Which of 11 films with (001) faces that contain oxygen has an electron affinity of 5.986 eV, within 0.200 eV, is examined here with PBE in Quantum ESPRESSO, the electron affinity being calculated for one candidate at a time. For each candidate, the band gap obtained in earlier calculations is given in the table below.

```
candidate       crystal structure                    film  band gap (eV)
SiGeO4(001)                P2_1/c                   7.1 Å          3.042
LiInO2(001)              I4_1/amd                   9.5 Å          1.067
AlGaO3(001)                  C2/m                   5.6 Å          1.736
Y2HfO5(001)                  Cmcm                  16.3 Å          3.074
Ba2HfO4(001)               I4/mmm                  13.5 Å          2.662
Li2CrO3(001)                 C2/c                   4.7 Å          0.733
AlInO3(001)                  C2/m                  11.7 Å          0.919
CrO2(001)                P4_2/mnm                   4.4 Å          0.525
SrCO3(001)                   Pnma                   4.3 Å          3.614
ZrTiO4(001)                  P2/c                  10.3 Å          2.345
Lu2Sc2SO5(001)                  –  12 Å, S at the surface          1.687
```

In earlier results for films with (001) faces that contain oxygen, crystals with a larger band gap were mostly found to have a smaller electron affinity, and this was taken into account in choosing the next candidate. A value of 3.844 eV is found for the first candidate, ZrTiO4(001). This result is too low, so a crystal with a smaller band gap is taken next: AlInO3(001), with a band gap of 0.919 eV. It gives 5.415 eV. The value is too low, and CrO2(001), having a smaller band gap of 0.525 eV, is therefore examined. It gives 5.884 eV. This crystal is therefore the one that was sought, and the search was concluded after three runs.